### Identifying, among crystals of space group Imm2, a crystal of given band gap

The aim is to identify, among 13 crystals of space group Imm2, a crystal whose band gap is 0.981 eV within 0.100 eV. Candidates are calculated sequentially with PBEsol, using SIESTA. The formation energy of each candidate is known from earlier calculations and is listed below.

| candidate | formation energy (eV/atom) |
|---|---|
| NbAlO4 | −2.8041 |
| MgCd2O3 | −1.6065 |
| LaLuAl2O6 | −3.4127 |
| TaNbAs2 | −0.6390 |
| BaSrTi2O6 | −3.4037 |
| AlGaCu2O4 | −1.8050 |
| Ga2InAs2P | −0.2942 |
| Al5P3N2 | −0.7766 |
| Sc2GeTe3Se | −0.9290 |
| La3Ag2Au2Sn4 | −0.6847 |
| HfVP2 | −0.9944 |
| Ta3As2P | −0.7056 |
| TaNbBi2 | 0.4553 |

For crystals of space group Imm2, earlier results indicate that the band gap is mostly smaller where the formation energy is higher. This trend is used to select the next candidate.

Starting with La3Ag2Au2Sn4, the calculated band gap is 0.000 eV. This is below the target, so a crystal with a lower formation energy is taken next: MgCd2O3, with a formation energy of −1.6065 eV/atom. It gives 0.502 eV. A linear estimate from the last two results puts the target near a formation energy of −2.4861 eV/atom. The nearest remaining candidate is NbAlO4 (−2.8041 eV/atom), which yields 3.666 eV. From the last two results, a linear estimate locates the target at a formation energy of about −1.7878 eV/atom. AlGaCu2O4, at −1.8050 eV/atom, is the closest candidate left and gives 1.397 eV. The search ends without a match. Given the results so far and the rule that guided the search, the wanted crystal should have a formation energy between −1.8050 eV/atom and −1.6065 eV/atom, yet none of the untried candidates falls in that interval. The closest result was that of AlGaCu2O4, at 1.397 eV.